# Finding the biaxial strain in the (0001) plane that gives SiC (R3m) a target volume per atom

Question: at which biaxial strain in the (0001) plane does the volume per atom of SiC (R3m) reach 10.435 Å³, within 0.040 Å³? Calculations with PBEsol in Quantum ESPRESSO answer it. Runs are available only at -1, 0, +1 and +2 %.

Run 1 at -1 % gives 10.146 Å³.

Current value: too low. It is known that stretching a crystal usually gives it more volume. That points to +1 %, which gives 10.515 Å³.

The results at -1 % and +1 % bracket the target. The next run is at 0 %, which lies between. Result: 10.330 Å³.

No setting meets the target. The target of 10.435 Å³ lies between the results for 0 % and +1 %, but neither is within the tolerance. The closest is +1 %, with 10.515 Å³. A straight line between the two results reaches 10.435 Å³ at about +0.6 %.

Each run from the text above is listed here in the order it was done.

```
strain (%)  volume per atom (Å³)
-1                        10.146
1                         10.515
0                         10.330
```